At which biaxial strain in the (100) plane does the mean nearest-neighbour distance of LiPSe2 (Cc) come to 2.4046 Å, within 0.0005 Å? This is answered by PBE calculations carried out in GPAW. Calculations can be carried out only at 0, +0.8, +1.6 and +2.4 %.

At +2.4 %, a value of 2.4100 Å is obtained.
It is known that stretching a crystal usually moves its atoms apart. With the current value too high, +1.6 % was therefore chosen next, and 2.4077 Å was obtained.
The linear estimate based on the last two runs is +0.52 %. Taking the nearest available setting, +0.8 %, yields 2.4047 Å.
With this, 2.4046 Å is matched within the tolerance after three runs, and the search is closed.

The table below gives every run described above, in the sequence in which the runs were carried out.

```
strain (%),mean nearest-neighbour distance (Å)
2.4,2.4100
1.6,2.4077
0.8,2.4047
```